Goal: a transverse speed of sound of 1.905 km/s (within 0.006 km/s) for AlAgSiTe4 (I-4), to be reached by adjusting the share of Te replaced by Se. All runs used PBEsol in the unnamed code. The runs were limited to 0, 25, 50, 75 and 100 %. No other settings were possible.

First run at 100 %: 2.085 km/s. The first run had used a setting at one end of the range, and its result was too high. Only settings on one side were left, so 50 % came next. It gave 1.938 km/s. The change went toward the target but did not reach it. A run further on, at 0 %, gave 1.888 km/s. Fitting a straight line to the last two runs gave about 17 %. The closest setting on hand, 25 %, was run next and gave 1.903 km/s. The result lay within the tolerance, so the search stopped there.